### Search over biaxial strain in the (001) plane for a target mean nearest-neighbour distance in TiZnCdSe4 (I-4)

We search for the biaxial strain in the (001) plane at which the mean nearest-neighbour distance of TiZnCdSe4 (I-4) reaches 2.4439 Å within 0.0009 Å, computing each run with PET-OMAD-S in UPET. We restrict the calculations to the settings -3, -1.5, 0, +1.5 and +3 %, since the setup admits no others.

We start at 0 % and obtain 2.4396 Å.

The current value is too low. Since stretching a crystal usually moves its atoms apart, the search moves to +1.5 %, which gives 2.4443 Å. The result meets the target of 2.4439 Å within the tolerance, so the search stops here.